We want to find the strain along [001] under uniaxial stress that brings the c-axis lattice thermal conductivity at 300 K of Zn2TeSe (P-4m2) to 15.2 W/(m K), give or take 0.1 W/(m K), using PET-MAD-S 1.6 in UPET 0.3.1. Runs can be done at 0, +1, +2 and +3 %, but not at any setting in between or beyond.

The search begins at 0 %, with a result of 15.6 W/(m K).
The value from the first run, taken at one end of the settings, is too high. Settings on one side are all that is left to try. Next comes +2 %, giving 14.8 W/(m K).
A linear estimate from the last two runs points to about +1.0 %. We use +1 %, the nearest setting we can run, and obtain 15.2 W/(m K).
That falls close enough to 15.2 W/(m K), and the search is done.